Using PBE in VASP 6.6.1, we searched for the thickness of a film with (100) faces giving a mean nearest-neighbour distance of 2.8608 Å for Hf4CuAu (C2/m), to within 0.0030 Å. The available runs covered 5.7, 11.4, 17.2 and 22.9 Å and no other settings.

The first run, at 5.7 Å, gave 2.7945 Å.

Because the first run, at an extreme setting, already gave a value that was too low, the search could only move in one direction. 17.2 Å came next and gave 2.8624 Å. It was within the tolerance, so the search stopped there.